### Selecting from point defects in crystals that contain boron by substitution energy

Using PET-MAD-S 1.6 in UPET 0.3.1, we calculate the substitution energy of 9 point defects in crystals that contain boron one after the other until one reaches 2.7 eV within 0.1 eV. The following table gives, for every candidate, the distance to the site's neighbours known from earlier calculations.

| candidate | crystal structure | defect | mean distance to neighbours (Å) |
|---|---|---|---|
| YB2 | P6/mmm | La-doped, cell of 24 atoms | 2.805 |
| NbB2 | P6/mmm | W-doped, cell of 54 atoms | 2.438 |
| YRh3B | Pm-3m | Hf-doped, cell of 35 atoms | 2.867 |
| BAs | zinc blende | Bi-doped, cell of 54 atoms | 2.257 |
| AlB2 | P6/mmm | Cu-doped, cell of 24 atoms | 2.379 |
| MgB2 | P6/mmm | Ga-doped, cell of 72 atoms | 2.009 |
| WB2 | P6_3/mmc | C-doped, cell of 48 atoms | 1.679 |
| TiB | Pnma | P-doped, cell of 32 atoms | 1.976 |
| YB6 | Pm-3m | La-doped, cell of 56 atoms | 3.014 |

The choice of the next candidate follows a trend seen in earlier results for point defects in crystals that contain boron: a larger distance to the site's neighbours mostly comes with a lower substitution energy.

We take La-doped YB6 first and obtain a substitution energy of -1.0 eV. This result is too low, so we turn to a crystal with a smaller distance to the site's neighbours: C-doped WB2, whose distance to the site's neighbours is 1.679 Å. It gives 2.7 eV. With this crystal the search reaches its goal. It takes two runs in all.